### Tuning the transverse strain of LiCl (rock salt) through the strain along [111] under uniaxial stress

We search for the strain along [111] under uniaxial stress that gives LiCl (rock salt) a transverse strain of 0.170 % within 0.040 %. The transverse strain is calculated with r2SCAN in VASP. Only the settings -2, -1, +1 and +2 % are available for calculation.

The search starts at -2 %, which gives 0.422 %. The search has so far given a value that is too high. We used the fact that a crystal that is stretched in one direction usually shrinks across it to choose the next setting. That setting is +1 %. The result is -0.182 %.

From a straight line through the last two results, the target lies at about -0.7 %. The next run is at -1 % and gives 0.195 %. This result matches the target of 0.170 % within the tolerance. The search ends here, after three runs.